The task is to find the strain along [010] under uniaxial stress that brings the minimum direct gap of MgSiO3 (C2/m) to 4.45 eV, within 0.01 eV. Calculations with PBEsol in SIESTA answer it. We restrict the search to 0, +0.75, +1.5 and +2.25 %, since the setup allows runs at these settings only.

At +2.25 %, the first calculation yields 4.34 eV. Because the first run starts at the end of the available range and falls short of the target, the search continues only on the remaining side. Setting +1.5 % follows and yields 4.44 eV. We meet the target of 4.45 eV at +1.5 %, with 4.44 eV. This takes two runs altogether.